The question to be answered is at which biaxial strain in the (001) plane the volume per atom of ZrFe2Si2 (I4/mmm) reaches 13.828 Å³, within 0.020 Å³. It is answered by calculations with MACE-MPA-0 in MACE 0.3.16. Only a limited set of settings is available for the calculations, namely -2.4, -1.2, 0, +1.2 and +2.4 %.

A starting value of 13.955 Å³ is obtained at 0 %. The next setting is fixed by the observation that stretching a crystal usually gives it more volume. As the present value is too high, the run is made at -1.2 %. It gives 13.869 Å³. The target has been approached but not reached. Continuing in the same direction, -2.4 % is chosen, and 13.772 Å³ is obtained. The target 13.828 Å³ lies between the results for the neighbouring settings -2.4 % and -1.2 %, but neither result falls within the tolerance. The closest is obtained with -1.2 %, namely 13.869 Å³. A straight line between the two results reaches the target at about -1.7 %.